A screen of crystals of space group I4/mcm for a chosen minimum direct gap

The task was to find a crystal with a minimum direct gap of 2.05 eV, within 0.20 eV, among 15 crystals of space group I4/mcm. Calculations used HSE06 in VASP, one crystal after another. A prior relaxation with PBEsol supplied the crystal structures.

We already had the mean atomic mass of all candidates. Here it is.

| candidate | mean atomic mass (u) |
|---|---|
| LaScO3 | 46.37 |
| NaAlTe2 | 76.29 |
| MgTiO3 | 24.03 |
| KHBr2 | 49.98 |
| MgHfO3 | 50.16 |
| Ba3TiO5 | 59.98 |
| SrMnO3 | 38.11 |
| KHCl2 | 27.75 |
| SrSnO3 | 50.87 |
| LaAlO3 | 42.78 |
| SrZrO3 | 45.37 |
| KHF2 | 19.53 |
| TiPb3O5 | 83.27 |
| LuScO3 | 53.58 |
| MgSnO3 | 38.20 |

Among crystals of space group I4/mcm, a higher mean atomic mass had mostly gone with a smaller minimum direct gap in earlier results. We used this to choose.

We started with SrZrO3. It gave 5.37 eV.

The result was above the target. We chose NaAlTe2, whose mean atomic mass was higher at 76.29 u. It gave 1.99 eV.

The crystal matched the target. We stopped here.